The aim was to find which of 9 crystals of space group R3m had a band gap of 1.552 eV, within 0.050 eV. The band gap was calculated for one candidate at a time with HSEsol in VASP. The crystal structures had been relaxed with r2SCAN+D3(BJ) beforehand.

For all candidates the mean atomic mass was known in advance:

```
candidate    mean atomic mass (u)
Ga2TeSe                     86.50
In2TeSe                    109.05
BiSbSe3                    113.53
WS2                         82.65
Al2TeSe                     65.13
InSbSe3                     94.70
GaTlTeSe                   120.17
InSbTe2S                   104.77
RbKSeBr3Cl3                 61.07
```

Previous results for crystals of space group R3m indicated that the band gap mostly fell as the mean atomic mass rose, those with a higher mean atomic mass having a smaller band gap. The search followed this.

GaTlTeSe came first and gave a band gap of 0.417 eV. The result was too low. Next came Ga2TeSe, with a lower mean atomic mass of 86.50 u, which gave 1.088 eV. A straight line through the last two results put the target at a mean atomic mass of about 63.22 u. Of the candidates left, Al2TeSe came nearest, at 65.13 u, and gave 1.621 eV. The value was above the target. A higher mean atomic mass was needed, and WS2, at 82.65 u, gave 1.533 eV. That result was within the tolerance, and the search among the crystals ended with this one.